## Finding the biaxial strain in the (001) plane at which FeS2 (Pnnm) reaches a target mean nearest-neighbour distance

The question here is at which biaxial strain in the (001) plane the mean nearest-neighbour distance of FeS2 (Pnnm) reaches 2.2519 Å, within 0.0030 Å. Calculations with PET-OMat-S in UPET are used to answer it. Only the settings -1.5, 0, +1.5 and +3 % were available for the runs.

A first run is made at 0 % and gives 2.2320 Å.

It is known that stretching a crystal usually moves its atoms apart. With the present value too low, the next run therefore uses +3 %, which yields 2.2624 Å.

A straight line through the last two runs reaches the target at about +2.0 %. The nearest available setting is +1.5 %, and it gives 2.2535 Å.

The tolerance is satisfied at this point, which concludes the search.